For W2Mo3 (C2/m), the strain along [100] under uniaxial stress is varied until the calculated transverse strain equals 0.42 % within 0.04 %. All runs use EAM in LAMMPS 22 Jul 2025. Calculations are available only at the settings -1.5, -0.75, +0.75 and +1.5 %.

The initial run is made at +0.75 % and gives −0.22 %. At this stage the value was too low. It is known that a crystal that is stretched in one direction usually shrinks across it. The search therefore turned to −1.5 %, and the result was 0.45 %. This is close enough to the target of 0.42 %, and the search stops. An interpolation between the calculated points places the exact value of 0.42 % at roughly −1.399 %.